# Selection of a crystal of prescribed effective electron mass from crystals that contain phosphorus

The target is an effective electron mass of 0.170 mₑ ± 0.020 mₑ. Among 12 crystals that contain phosphorus, candidates are calculated one by one using PBEsol (FLEUR MaX-R8.1). For each candidate, the band gap is available from earlier calculations and is given in the table below.

```
candidate   structure  band gap (eV)
B2PN            I-42d            2.2
AlIn2AsP2        P3m1            0.6
Sr2PCl           R-3m            1.3
Al2InAsP2        Imm2            1.1
GaP          wurtzite            1.3
GaB3P4          P-43m            0.3
Al3AsP2          P3m1            1.2
Al3InP4         P-43m            1.6
Ga2In2AsP3         Pm            0.6
ScAlP2           P3m1            1.6
Ga2AsP           P3m1            0.8
AlP          wurtzite            1.8
```

Among crystals that contain phosphorus, previous calculations indicate that those with a larger band gap mostly have a larger effective electron mass, which is used to select the next candidate. The search starts with Ga2In2AsP3: 0.061 mₑ. The last value lies below the target. Moving to a larger band gap, Ga2AsP (0.8 eV) is calculated, and 0.150 mₑ is obtained. With this result, the crystal matching the target of 0.170 mₑ is found.